You wanted to know at which pressure NaN3 (R-3m) has a band gap of 3.712 eV, to within 0.010 eV. I ran LDA in ABINIT 10.8.3 at several settings to find out. For the geometries, I used structures relaxed with r2SCAN. For the setting itself, the options are limited to 0, 1.5, 3 and 6 GPa.

First I tried 0 GPa and got 3.866 eV.

After the first result came back too high at an end of the range, the search could only go one way. 3 GPa was next in line and returned 3.716 eV.

With that, the target of 3.712 eV is met within the tolerance, and the search is done.